We look for the biaxial strain in the (001) plane that brings the in-plane stress of AlGa2As3 (Imm2) to -0.8 GPa (tolerance 0.2 GPa), using PBEsol in GPAW. Runs are possible only at -1.6, -0.8, +0.8 and +1.6 %.

The first run, at -1.6 %, gives -1.9 GPa. The value so far is too low. Since more stretching needs more tensile stress, the next run uses +0.8 %. It gives 0.9 GPa. The linear estimate from the last two runs is about -0.66 %. We run at -0.8 %, the closest available setting, and get -0.9 GPa. This meets the target of -0.8 GPa within the tolerance, and the search stops.